Aim: a crystal among 10 crystals that contain zinc with a maximum zone-centre phonon frequency without LO shift of 285 cm⁻¹, within 20 cm⁻¹. Method: SevenNet-l3i5 in SevenNet 0.13.0, one candidate at a time.

The table lists the known mean atomic mass of each candidate.

| candidate | structure | mean atomic mass (u) |
|---|---|---|
| Zn4AlInO7 | P6_3/mmc | 39.6 |
| Na2VZnO4 | P-6m2 | 28.3 |
| ZnSnN2 | R3m | 53.0 |
| Lu2Zn4CoPb4 | Pmm2 | 136.3 |
| MgZnSe2 | R-3m | 61.9 |
| ZnSnTe2 | R-3m | 109.8 |
| Zn2HgO3 | Cm | 63.2 |
| ZnAl2Ga2Pt | R3m | 75.6 |
| Zn4Cu2AuPt | Pmmm | 97.6 |
| Zn2Ni2AsP | P4mm | 59.0 |

Guide for the search: among crystals that contain zinc, earlier results show that a higher mean atomic mass mostly comes with a lower maximum zone-centre phonon frequency without LO shift. The first candidate is MgZnSe2, which gives 232 cm⁻¹. With the result below the target, I go to a lower mean atomic mass and calculate ZnSnN2 (53.0 u). It gives 609 cm⁻¹. I estimate with a straight line through the last two results that the target lies at a mean atomic mass of about 60.6 u. The nearest remaining candidate, Zn2Ni2AsP (59.0 u), gives 280 cm⁻¹. This is the crystal sought. The search is complete.